At which strain along [1-100] under uniaxial stress does the Debye temperature of LiBC (P6_3/mmc) come to 1310.8 K, within 0.4 K? Calculations with PBEsol, performed in Quantum ESPRESSO, are used to answer this. Calculations are available only at the following settings: -0.5, 0, +0.5 and +1 %.

The search begins at 0 %, which gives 1316.8 K.

The value is too high, and one run alone does not indicate the direction of change. A second run at +1 % gives 1310.7 K.

The result agrees with the target of 1310.8 K within the tolerance, so no further runs are needed.